In this example, the question is which of 15 crystals that contain thorium has a band gap of 2.6 eV, within 0.2 eV. We calculate the band gap for one candidate at a time, using r2SCAN+D3(BJ) in the unnamed code. Earlier calculations give the formation energy of each candidate, listed in the table below.

```
candidate           formation energy (eV/atom)
ThSe2S (Pm)                              -1.67
ThSiO4 (I4_1/amd)                        -3.66
ThLaAg4 (P6/mmm)                         -0.19
ThPt2Ge2 (P4/nmm)                        -1.00
ThS3 (P2_1/m)                            -1.85
ThSe3 (P2_1/m)                           -1.58
ThTe2I2 (C2/m)                           -1.33
ThGeO4 (I4_1/amd)                        -3.04
ThCaBr6 (Pmma)                           -2.28
Th2SeS5 (Pm)                             -1.81
Th2Se3S3 (Pm)                            -1.70
ThAg2 (P6/mmm)                           -0.15
Th2SiGeO8 (I-4m2)                        -3.35
ThTe3 (P2_1/m)                           -1.15
ThCa2HfBr12 (Pmm2)                       -2.08
```

What do earlier results for crystals that contain thorium tell us? Mostly, a higher formation energy goes together with a smaller band gap, and we will let this guide the choice.

We begin with Th2SiGeO8. Its calculated band gap is 5.2 eV. Because the result is too high, we choose ThS3, whose formation energy of -1.85 eV/atom is higher. Its result is 2.2 eV. A straight line through the last two results puts the target at a formation energy of about -2.05 eV/atom. Among the crystals left, ThCa2HfBr12 comes nearest (-2.08 eV/atom), and it gives 1.6 eV. The result for ThCa2HfBr12 moved away from the target, against the rule of thumb. So formation energy is not all that counts, and the search continues. Because the result is too low, we choose ThCaBr6, whose formation energy of -2.28 eV/atom is lower. Its result is 2.6 eV. That value is close enough to the target of 2.6 eV, and this crystal is the one the search was after. It took four runs.